**Matching a wanted elastic constant C44 across crystals that contain ruthenium**

Goal: an elastic constant C44 of 129.73 GPa, within 4.00 GPa, among 9 crystals that contain ruthenium. Candidates are calculated singly with MACE-MPA-0 in MACE.

From earlier calculations, the candidates have the following volumes per atom:

| candidate | structure | volume per atom (Å³) |
|---|---|---|
| LiCuRu2O6 | R32 | 10.22 |
| SrRuSO2 | P4/mmm | 16.15 |
| MnCoRuSi | F-43m | 12.20 |
| CoRuSi4 | R-3m | 14.04 |
| Co3Ru2W | P3m1 | 12.95 |
| BaRu2PbO6 | P4/mmm | 13.14 |
| Co2NiRuSi8 | R3m | 13.61 |
| Co2PdRu2Si10 | R3m | 14.48 |
| Co2RuMo | P4/mmm | 12.55 |

Earlier results hold a useful trend for crystals that contain ruthenium. Their elastic constants C44 mostly fall as their volumes per atom rise, so a larger volume per atom points to a lower elastic constant C44, and this guides the choice. Starting with CoRuSi4, the elastic constant C44 comes out as 30.07 GPa. This is too low, so the next candidate has a smaller volume per atom: MnCoRuSi, at 12.20 Å³. It gives 127.16 GPa. Its value matches the target of 129.73 GPa within the tolerance, so this is the crystal we were looking for.